For BaCaZr2O6 (P4/mmm), the pressure is varied until the lattice parameter a comes within 0.003 Å of 4.106 Å. All runs use rigid-ion Morse in LAMMPS. Calculations can be run at 0, 2, 4 and 8 GPa and at no other settings.

Starting at 0 GPa gives a value of 4.160 Å.
A value that is too high calls for a change of setting. It is known that pressure usually shortens the lattice parameters. This points to 4 GPa. With 4 GPa, the value is 4.131 Å.
The next setting comes from a straight line through the last two runs, which gives about 7.4 GPa. The nearest available choice is 8 GPa. The run there gives 4.105 Å.
The result meets the target within the tolerance. No further runs are needed.

Each run from the text above appears in the following table. Rows follow the order of the runs.

| pressure (GPa) | a (Å) |
|---|---|
| 0 | 4.160 |
| 4 | 4.131 |
| 8 | 4.105 |